We look for the strain along [11-20] under uniaxial stress that brings the maximum zone-centre phonon frequency without LO shift of SiGe (P3m1) to 497.3 cm⁻¹, within 0.5 cm⁻¹, using Tersoff calculations in LAMMPS. Only the settings 0, +1.2, +2.4 and +3.6 % are available for calculation.

The search opens at +2.4 % with a result of 500.4 cm⁻¹. That is too high, and one run does not show which way to go, so we try 0 %. It gives 506.6 cm⁻¹. Drawing a straight line through the two latest points puts the target near +3.6 %. At +3.6 %, the nearest setting we can use, the value is 497.1 cm⁻¹. The value falls inside the tolerance around the target, which ends the search after three runs.